## A wanted minimum direct gap among crystals that contain indium

Here 12 crystals that contain indium are searched for a minimum direct gap of 1.175 eV, within 0.200 eV. evGW0@r2SCAN runs in VASP 6.6.1 take them one after another. Structures come from an earlier relaxation with HSE06.

Known in advance, the mean atomic mass of each candidate is listed below:

```json
[
  {"candidate": "InB4Sb4P (I-4)", "mean atomic mass (u)": 67.61},
  {"candidate": "AlInP2 (P3m1)", "mean atomic mass (u)": 50.94},
  {"candidate": "La2ScInO6 (P2_1/c)", "mean atomic mass (u)": 53.36},
  {"candidate": "GaInAsP (Pmm2)", "mean atomic mass (u)": 72.61},
  {"candidate": "Ga4InSb4P (I-4)", "mean atomic mass (u)": 91.17},
  {"candidate": "Sc2InN3 (C2/c)", "mean atomic mass (u)": 41.13},
  {"candidate": "NbInO4 (P2/c)", "mean atomic mass (u)": 45.29},
  {"candidate": "InAlN2 (P3m1)", "mean atomic mass (u)": 42.45},
  {"candidate": "InCuSi2O6 (R3)", "mean atomic mass (u)": 33.05},
  {"candidate": "InAgSe2 (I-42d)", "mean atomic mass (u)": 95.16},
  {"candidate": "Al4InSb4P (I-4)", "mean atomic mass (u)": 74.08},
  {"candidate": "AlInAs2 (P3m1)", "mean atomic mass (u)": 72.91}
]
```

For crystals that contain indium, a higher mean atomic mass has mostly come with a smaller minimum direct gap in earlier results, and the choice uses this. First up: La2ScInO6. Result: 5.732 eV. The last result is above the target, so the search moves to a higher mean atomic mass. InAgSe2, with 95.16 u, gives 0.718 eV. Joining the last two results by a straight line points to a mean atomic mass of roughly 91.35 u. Ga4InSb4P lies nearest with 91.17 u and yields 1.025 eV. That matches 1.175 eV within the tolerance, so this is the crystal.